Which of the crystals of space group P-1 has the wanted formation energy

Which of 9 crystals of space group P-1 comes to a formation energy of −0.4412 eV/atom, within 0.0900 eV/atom, is found by calculating the candidates one after another with AM05 in SIESTA 5.4.2. The starting point is the volume per atom of each candidate, which earlier calculations have already supplied:

```
candidate     volume per atom (Å³)
Y4Al2Si4SnPb                20.906
Sc2AlGaN4                   10.178
TiTlAsSe5                   29.266
LaB2ClO4                    13.444
PdBiSb                      24.008
LaB2BrO4                    14.009
K4TiO4                      18.907
K4PbO4                      21.059
V2O5                        13.332
```

In earlier results for crystals of space group P-1, the volume per atom and the formation energy have mostly risen together, so that a larger volume per atom meant a higher formation energy. The search follows this trend.

Starting with K4TiO4, we find a formation energy of −2.2369 eV/atom.

Since the value falls short, the search moves to TiTlAsSe5, whose volume per atom of 29.266 Å³ is larger. It gives −0.4984 eV/atom.

This result is within the tolerance, and so this crystal is the answer to the search.